Screening crystals of space group R3m that contain selenium for a target minimum direct gap

Target: a minimum direct gap of 0.304 eV, within 0.050 eV, among 14 crystals of space group R3m that contain selenium. Each candidate is calculated with rev-vdW-DF2 in CP2K 2026.2, one after the other. Earlier calculations provide the volume per atom for the candidates as follows.

<table>
<tr><th>candidate</th><th>volume per atom (Å³)</th></tr>
<tr><td>Cd7Se5S2</td><td>28.512</td></tr>
<tr><td>HgPb4Te4Se</td><td>33.499</td></tr>
<tr><td>ZnCd3Se3S</td><td>27.034</td></tr>
<tr><td>MoSeS</td><td>19.368</td></tr>
<tr><td>Zn3Cd2Te4Se</td><td>30.848</td></tr>
<tr><td>ScSbTeSe2</td><td>27.557</td></tr>
<tr><td>SnSeS</td><td>26.112</td></tr>
<tr><td>WSeS</td><td>19.398</td></tr>
<tr><td>Zn3Cd2SeS4</td><td>22.980</td></tr>
<tr><td>MoSe2</td><td>20.869</td></tr>
<tr><td>ZnCdSe2</td><td>26.528</td></tr>
<tr><td>GeSnSe2</td><td>25.956</td></tr>
<tr><td>GeSnTeSe</td><td>28.901</td></tr>
<tr><td>WMoSe2S2</td><td>19.369</td></tr>
</table>

The choice of candidate follows a trend from earlier results for crystals of space group R3m that contain selenium: where the volume per atom is larger, the minimum direct gap is mostly smaller.

1. First calculated is Zn3Cd2SeS4. Its minimum direct gap comes out as 0.943 eV.
2. The result is too high, so the next candidate has a larger volume per atom: Cd7Se5S2, with 28.512 Å³. It gives 0.382 eV.
3. A straight line through the last two results puts the target at a volume per atom of about 29.281 Å³. Of the remaining candidates, GeSnTeSe comes nearest, at 28.901 Å³, and gives 0.403 eV.
4. The result for GeSnTeSe moved away from the target, against the rule of thumb, so volume per atom is not all that counts. The search continues. Since the value is above the target, a crystal with a larger volume per atom is chosen next. This is Zn3Cd2Te4Se, at 30.848 Å³, and it gives 0.334 eV.

The result is close enough to the target, and the search stops at this crystal.